Among 13 crystals that contain hafnium, we searched for one with an elastic constant C11 of 236.68 GPa, within 9.00 GPa, calculating one candidate at a time with UPET 0.3.1 at the PET-OMat-S level. The mean nearest-neighbour distance of each candidate is known from earlier calculations and is listed in the following table.

```
candidate   structure  mean nearest-neighbour distance (Å)
HfTi5Ge4         P4/m                                2.621
Hf6TaC4N3         R3m                                2.267
HfFePd6        P4/mmm                                2.763
Hf3Ga3Mo2    P6_3/mcm                                2.710
ZrHfTaN3         P3m1                                2.236
HfNbSiC        P4/mmm                                2.447
Hf2Nb2N3          R3m                                2.229
HfMnNi2O6          R3                                1.980
YHf3Mn3Ge6       P6mm                                2.614
Hf2VN3         I4/mmm                                2.159
Hf4Cr2CN        P-3m1                                2.415
HfMo2N3         P-3m1                                2.206
Hf3NbC4          R-3m                                2.297
```

For crystals that contain hafnium, earlier results indicate that the elastic constant C11 is mostly lower where the mean nearest-neighbour distance is larger. We use this to guide the choice.

Calculated first, HfMnNi2O6 has an elastic constant C11 of 299.75 GPa. With the result above the target, we turned to Hf2VN3, whose mean nearest-neighbour distance of 2.159 Å is larger, and found 447.92 GPa. This result for Hf2VN3 goes against the rule of thumb, moving away from the target, and so the mean nearest-neighbour distance cannot be all that matters. As the result is too high, HfTi5Ge4 was taken next because of its larger mean nearest-neighbour distance, 2.621 Å, and it gives 260.85 GPa. On a linear estimate from the two most recent results, the target corresponds to a mean nearest-neighbour distance near 2.681 Å. The closest remaining candidate is Hf3Ga3Mo2, at 2.710 Å. Its result is 243.83 GPa. The search therefore ends with this crystal, which is the one that was sought.